## Finding the biaxial strain in the (001) plane that gives Ba2SnO4 (I4/mmm) a chosen density

We want to find the biaxial strain in the (001) plane at which Ba2SnO4 (I4/mmm) has a density of 6.671 g/cm³, give or take 0.010 g/cm³. To get there we run TM calculations in VASP. The list of possible settings is short: -1.6, -0.8, 0, +0.8 and +1.6 %. Nothing outside that list can be run.

At 0 %, our first calculation comes out at 6.576 g/cm³. The value so far is too low. We know that stretching a crystal usually lowers its density, so the next setting should be on the side this points to. That is -1.6 %, and it gives 6.716 g/cm³. A straight line through the two most recent points crosses the target at about -1.09 %. Running at the nearest setting, -0.8 %, gives 6.647 g/cm³. We end up with -1.6 % and -0.8 %, two neighbouring settings whose results bracket 6.671 g/cm³ without either falling within the tolerance. The closer one is -0.8 %, at 6.647 g/cm³. A straight line between them crosses the target at about -1.08 %.